Which pressure gives BaNaTiBiO6 (F-43m) the band gap we want

The question here is at which pressure the band gap of BaNaTiBiO6 (F-43m) reaches 0.82 eV, within 0.03 eV. We answer it with PBE calculations in GPAW 26.7.0. Only a fixed set of settings is available for runs, namely 0, 3, 6 and 12 GPa.

Starting at 0 GPa, we get 0.67 eV. The first run already used the setting at one end of the range, and the result came out too low. That leaves only the settings on one side, so the next run uses 6 GPa, which gives 0.98 eV. The last two runs, joined by a straight line, point to about 2.9 GPa. So we take 3 GPa, the closest available setting, which gives 0.83 eV. The target of 0.82 eV is met within the tolerance, and the search ends here.